We seek the strain along [11-20] under uniaxial stress for which the mean nearest-neighbour distance of ZrNb5CN5 (P3m1) equals 2.193 Å within 0.001 Å. The calculations are done with r2SCAN using VASP. The set of possible settings was limited to 0, +1, +2 and +3 %.

We begin at 0 %. The result is 2.204 Å. Since the first setting lies at one end of the range, a result that is too high leaves only one side open. The search moves to +1 %. This run gives 2.201 Å.

A straight line through the last two runs reaches the target at about +3.7 %. The nearest available setting is +3 %. It gives 2.193 Å. This is close enough to the target value of 2.193 Å. The search therefore ends.